Using LDA in the unnamed code, we seek the pressure for which the density of Mo2C (Pbcn) comes to 9.441 g/cm³, allowing a tolerance of 0.010 g/cm³. Runs were possible at 0, 2.5, 5 and 7.5 GPa and at no other settings, which limits the question to these points.

We begin at 0 GPa, which yields 9.401 g/cm³.

The value so far was too low. Because pressure raises the density, the next run used 5 GPa, which gave 9.540 g/cm³.

A linear estimate from the last two runs points to about 1.4 GPa, so we run at 2.5 GPa, the closest available setting, and obtain 9.471 g/cm³.

Neither 0 GPa nor 2.5 GPa meets the target within the tolerance, even though these neighbouring settings give results on either side of 9.441 g/cm³. The smaller deviation belongs to 2.5 GPa, which gives 9.471 g/cm³, while a straight line between the two results reaches the target near 1.4 GPa.